## Volume per atom search among crystals that contain scandium

Task: find which of 10 crystals that contain scandium has a volume per atom of 13.428 Å³, within 0.300 Å³. Volume per atom calculated one candidate at a time with SevenNet-l3i5 in SevenNet 0.13.0.

Candidates with their known mean atomic mass:

| candidate | structure | mean atomic mass (u) |
|---|---|---|
| YScGa4N6 | Cm | 41.4 |
| ScTaSn2O6 | P4/mmm | 55.9 |
| ScTiO3 | R-3c | 28.2 |
| Mg3ScGaO6 | R3m | 25.8 |
| ScGaN2 | P-4m2 | 35.7 |
| ScSe | rock salt | 62.0 |
| ScCoTe | half-Heusler | 77.2 |
| Sc3In2As3N8 | Pm | 43.8 |
| Mg2ScNbO6 | P4/mmm | 28.2 |
| SrCaScReO6 | F-43m | 45.5 |

Guide for the search: in earlier results for crystals that contain scandium, volume per atom mostly rises with mean atomic mass, a higher mean atomic mass going with a larger volume per atom.

First candidate: Sc3In2As3N8. Volume per atom: 15.368 Å³. Above target, so lower mean atomic mass next: ScGaN2, mean atomic mass 35.7 u, gives 13.251 Å³. That meets the target of 13.428 Å³, so this crystal is the one looked for. Stopped after two runs.